We search among 9 crystals of space group P2 that contain oxygen for one with an effective hole mass of 1.879 mₑ within 0.020 mₑ, computing one candidate at a time with PBE in VASP. A relaxation with PBEsol precedes these calculations and fixes the structures.

Before the search starts, we list the band gap of each candidate from earlier calculations.

| candidate | band gap (eV) |
|---|---|
| MgHfTa2O8 | 4.014 |
| MgTiTa2O8 | 2.816 |
| MgZrTa2O8 | 3.911 |
| CdHgW2O8 | 2.340 |
| MgTa2SiO8 | 3.390 |
| HfSiO4 | 4.739 |
| YScNb2O8 | 3.350 |
| YScTaNbO8 | 3.688 |
| SiCO4 | 6.543 |

Earlier results indicate that, among crystals of space group P2 that contain oxygen, the effective hole mass is mostly larger when the band gap is larger. We let this guide the search. The search opens with MgZrTa2O8. Its effective hole mass is 2.198 mₑ. The result lies above the target. We move to a smaller band gap and choose MgTa2SiO8 (3.390 eV), which yields 1.868 mₑ. With its value inside the tolerance around the target of 1.879 mₑ, this crystal completes the search after two runs.